Target: a density of states near the Fermi level of 0.302 states/eV per atom, within 0.030 states/eV per atom. The candidates are 11 crystals that contain thorium. Their density of states near the Fermi level is calculated one by one with r2SCAN in the unnamed plane-wave code. Earlier calculations give the mean nearest-neighbour distance of each candidate. The table lists them.

```
candidate    structure  mean nearest-neighbour distance (Å)
ThRu2Ge2        I4/mmm                               2.6110
ThAl2Au2        P4/nmm                               2.6995
Th2Tl           I4/mcm                               3.2548
ThRh              Cmcm                               2.8633
Th3Ge2          P4/mbm                               2.9693
ThCu2Sn2        P4/nmm                               2.7155
ThCu2H2         P6/mmm                               2.0660
ThCoSi3           I4mm                               2.4261
ThBiSe          P4/nmm                               3.0336
ThPb         CsCl type                               3.4057
ThRu2      cubic Laves                               2.8544
```

The candidates are crystals that contain thorium. For such crystals that contain thorium, earlier results link a larger mean nearest-neighbour distance with a higher density of states near the Fermi level in most cases. The choice relies on this link.

The first candidate is Th3Ge2. Its density of states near the Fermi level comes out at 0.829 states/eV per atom.

This lies above the target. The search moves to a smaller mean nearest-neighbour distance. The candidate is ThRu2Ge2 (2.6110 Å), and it gives 0.440 states/eV per atom.

The last two results suggest, on a straight line, a mean nearest-neighbour distance of about 2.4839 Å. The nearest candidate still open is ThCoSi3 (2.4261 Å). Its result is 0.311 states/eV per atom.

It matches the target of 0.302 states/eV per atom. The search stops after three runs.